# A search of crystals of space group P6_3/mmc that contain silicon for a specified shear modulus

We screen 9 crystals of space group P6_3/mmc that contain silicon for a shear modulus of 56.14 GPa, allowing 2.00 GPa, with sequential PET-MAD-S 1.6 calculations in UPET. The following table collects the mean nearest-neighbour distance of each candidate as obtained in earlier calculations.

| candidate | mean nearest-neighbour distance (Å) |
|---|---|
| NaSiPb | 3.020 |
| Ti3AlSi2 | 2.541 |
| CuAgSi | 2.549 |
| Si | 2.356 |
| MgHfSi | 2.722 |
| Ti3SiGe2 | 2.565 |
| Ti3SiB2 | 2.297 |
| NaCuSi | 2.585 |
| Zr4SiC3 | 2.374 |

The choice of candidates follows a trend seen in earlier results for crystals of space group P6_3/mmc that contain silicon. In these, a larger mean nearest-neighbour distance usually comes with a lower shear modulus.

The search begins with Ti3SiB2, which yields 71.15 GPa. To bring the value down, we move to Si, which has a larger mean nearest-neighbour distance (2.356 Å). Its result is 55.51 GPa. The crystal thus meets the target of 56.14 GPa, and no further candidate is needed.